We are given 10 films with (110) faces that contain sulfur. We look for one whose ionisation energy equals 7.1 eV to within 0.1 eV. Each candidate is calculated separately with r2SCAN in VASP 6.6.1. The geometries used here come from an earlier relaxation with PBE.

We already know the band gap for every candidate from earlier calculations. They are collected in the following table.

```
candidate       crystal structure                     film  band gap (eV)
ZnS(110)              zinc blende                    5.8 Å          2.909
HfPtSe2S2(110)               Imm2                   15.8 Å          0.400
TiSnS4(110)                  Imma                    5.1 Å          1.142
BaS(110)                rock salt                   13.7 Å          2.222
Si5Te2S8(110)                   –  10 Å, Te at the surface          1.883
Si7Te2S12(110)                  –  14 Å, Te at the surface          1.902
Cd5Te3S2(110)                   –   12 Å, S at the surface          1.192
SiS2(110)                       –   14 Å, S at the surface          2.802
Si4SO7(110)                     –   12 Å, S at the surface          3.556
AlCuS2(110)                 I-42d                    9.4 Å          1.723
```

Among films with (110) faces that contain sulfur, a larger band gap mostly goes with a higher ionisation energy. This is known from earlier results. It helps us choose the next candidate.

The first candidate is Cd5Te3S2(110). Its ionisation energy comes out as 5.6 eV.

Too low. Next comes SiS2(110), with a larger band gap of 2.802 eV. It yields 7.1 eV.

That is close enough to 7.1 eV. This crystal is our answer.